In this part I wanted to find out at which share of Si replaced by Ge the longitudinal speed of sound of Si (diamond) reaches 6.19 km/s, within 0.20 km/s. To answer this I ran calculations with PBE in GPAW 26.7.0. Only 0, 12.5, 50 and 75 % could be used as settings in my runs.

For a starting point I chose 12.5 %. This gave 7.87 km/s. With the value too high and only one point so far, I needed a second run to see the trend. At 75 % I got 5.52 km/s.

Using the last two runs for a linear estimate, I expected the target at roughly 57 %. At 50 %, the closest setting I had, the result was 6.27 km/s. The result is within the tolerance, which ended the search after three runs.